Target mean nearest-neighbour distance for HfMoS5 (I4mm), varying the pressure

Target: a mean nearest-neighbour distance of 2.293 Å for HfMoS5 (I4mm), within 0.002 Å, to be reached by adjusting the pressure. Runs use PBE in VASP. Runs are possible only at 0, 1, 2 and 3 GPa.

First run at 2 GPa gives 2.269 Å. Pressure usually brings the atoms closer together. With the current value too low, that points to 1 GPa, which gives 2.281 Å. Following a straight line through the last two runs, about 0.0 GPa should hit the target. At 0 GPa, the nearest setting available, the result is 2.293 Å. Close enough to 2.293 Å, and the search stops here.